Using the unnamed code with PBEsol, we calculate the surface energy of 8 films that contain tin one at a time, until one reaches 0.897 J/m² within 0.050 J/m².

Before starting, it helps to recall the mean nearest-neighbour distance of the candidates, known from earlier calculations:

| candidate | crystal structure | film | mean nearest-neighbour distance (Å) |
|---|---|---|---|
| NiCuAgSn(010) | P2_1/m | 4.3 Å | 2.548 |
| Nb8Sn(100) | I4/mmm | 9.8 Å | 2.719 |
| SnO2(101) | rutile | 10.7 Å | 2.030 |
| SrSnO3(001) | Pnma | 11.4 Å | 2.118 |
| CdSn3Se4(10-10) | R-3m | 6.0 Å | 2.678 |
| SnPb4TeSe4(010) | R3m | 4.3 Å | 2.809 |
| Au5Sn(10-10) | R32 | 8.8 Å | 2.752 |
| Ni3Sn(10-10) | P6_3/mmc | 13.6 Å | 2.493 |

Among films that contain tin, a larger mean nearest-neighbour distance has mostly gone together with a lower surface energy in earlier results. This helps us decide which candidate to try next. For Nb8Sn(100), the first crystal we calculate, the surface energy is 2.749 J/m². Since the value is too high, the next candidate should have a larger mean nearest-neighbour distance. We take SnPb4TeSe4(010), with 2.809 Å, which gives 0.267 J/m². From a linear estimate based on the last two runs, the target should lie at a mean nearest-neighbour distance near 2.786 Å. The closest candidate left is Au5Sn(10-10), with 2.752 Å. Its result is 0.891 J/m². Au5Sn(10-10) meets the target with 0.891 J/m², against 0.897 J/m², after three runs.